## Searching among crystals of space group C2/m for a wanted band gap

The task is to find, among 13 crystals of space group C2/m, a crystal with a band gap of 1.738 eV, give or take 0.200 eV. Calculations with LAK, carried out in VASP 6.6.1, are made for one candidate after another. It should be kept in mind that the geometries come from a prior relaxation with PBEsol.

The mean atomic mass is already known for every candidate, and the table below lists it.

| candidate | mean atomic mass (u) |
|---|---|
| LiNbS3 | 39 |
| LiNbO3 | 30 |
| FePd3 | 94 |
| Hf2Ta3O10 | 71 |
| Mg4ZrSiO8 | 25 |
| Pb6Te3Se2S | 151 |
| Cd4SiSnO8 | 52 |
| LiCrS2 | 31 |
| GaIn3N4 | 59 |
| LiNbSe3 | 67 |
| Sc2GaIn3N6 | 49 |
| YScN2 | 40 |
| Ti2TaVC4 | 47 |

The choice of candidates is guided by what earlier results show for crystals of space group C2/m, namely that those with a higher mean atomic mass mostly have a smaller band gap. Our first calculation is for Ti2TaVC4, and it returns a band gap of 0.000 eV. That result is too low, so a crystal with a lower mean atomic mass comes next: LiNbO3, whose mean atomic mass is 30 u. It gives 4.149 eV. A straight line through the last two results puts the target at a mean atomic mass of about 40 u. Of the candidates left, YScN2 comes nearest, at 40 u, and it gives 0.649 eV. The linear estimate based on the two most recent results is a mean atomic mass of about 37 u. LiNbS3 comes closest among the remaining crystals, at 39 u, and gives 0.830 eV. The result falls short of the target. We therefore choose LiCrS2, with its lower mean atomic mass of 31 u, and the calculation gives 1.795 eV. This crystal is therefore the one the search was looking for.